Calculations with revPBE in SIESTA 5.4.2 are used to search 8 crystals of space group P3m1 for one with a maximum zone-centre phonon frequency without LO shift of 693 cm⁻¹, within 20 cm⁻¹. Only one candidate is calculated at a time.

Earlier calculations provide the bulk modulus for every candidate, as given in the following table.

| candidate | bulk modulus (GPa) |
|---|---|
| Al3As2P | 70.0 |
| MgSnN2 | 103.5 |
| Pb2SeS | 28.7 |
| MgSnAs2 | 39.6 |
| ZnSiN2 | 154.7 |
| MgSnP2 | 47.7 |
| YAlN2 | 127.8 |
| WMoN2 | 274.9 |

Earlier results for crystals of space group P3m1 show a tendency for a higher bulk modulus to go with a higher maximum zone-centre phonon frequency without LO shift, and this tendency guides the search.

1. MgSnAs2 is calculated first. The result is 313 cm⁻¹.
2. This is too low, so a crystal with a higher bulk modulus is taken next: ZnSiN2, whose bulk modulus is 154.7 GPa. It gives 986 cm⁻¹.
3. Drawing a straight line through the two most recent results places the target near a bulk modulus of 104.6 GPa. The candidate closest to this is MgSnN2 (103.5 GPa), which yields 627 cm⁻¹.
4. A straight-line estimate gives a bulk modulus of approximately 112.9 GPa for the target. Of the candidates left, YAlN2 lies nearest, at 127.8 GPa, and a value of 689 cm⁻¹ is found.

This crystal meets the target within the tolerance, and no further candidates are examined after four runs.